To identify which of 12 crystals of space group R3m that contain sulfur has an elastic constant C33 of 136.06 GPa within 3.00 GPa, we compute the elastic constant C33 of individual candidates sequentially with PET-MAD-S 1.6 in UPET 0.3.1. Earlier calculations provide the mean nearest-neighbour distance for every candidate, as summarised in the following table.

<table>
<tr><th>candidate</th><th>mean nearest-neighbour distance (Å)</th></tr>
<tr><td>Sn2Pb3SeS4</td><td>2.96</td></tr>
<tr><td>ZnAlAsS</td><td>2.36</td></tr>
<tr><td>Cu5SeS4</td><td>2.24</td></tr>
<tr><td>Hg5Se4S</td><td>2.65</td></tr>
<tr><td>Hg5Te2Se2S</td><td>2.68</td></tr>
<tr><td>Hf4SeS7</td><td>2.56</td></tr>
<tr><td>Cd5Te2Se2S</td><td>2.67</td></tr>
<tr><td>ZrTiCS</td><td>2.32</td></tr>
<tr><td>Mg3Pb5SeS7</td><td>2.84</td></tr>
<tr><td>Mg4CdS5</td><td>2.46</td></tr>
<tr><td>SnPbTeS</td><td>3.02</td></tr>
<tr><td>Zn5Te2Se2S</td><td>2.46</td></tr>
</table>

For crystals of space group R3m that contain sulfur, prior data suggest that the mean nearest-neighbour distance and the elastic constant C33 move in opposite directions: a larger mean nearest-neighbour distance mostly coincides with a lower elastic constant C33. This relation is used to guide the search.

1. We begin with Sn2Pb3SeS4, for which the elastic constant C33 comes out as 74.92 GPa.
2. This result is too low, so a crystal with a smaller mean nearest-neighbour distance is chosen next: Hg5Te2Se2S, with a mean nearest-neighbour distance of 2.68 Å. It gives 73.34 GPa.
3. For Hg5Te2Se2S, the value departed from the target against expectation, so the mean nearest-neighbour distance alone does not determine the outcome. The search proceeds nonetheless. With the result too low, Mg4CdS5 is selected for its smaller mean nearest-neighbour distance (2.46 Å). Its calculated value is 93.58 GPa.
4. With the result too low, ZnAlAsS is selected for its smaller mean nearest-neighbour distance (2.36 Å). Its calculated value is 136.58 GPa.

Accordingly, this is the crystal in question, and the search ends here.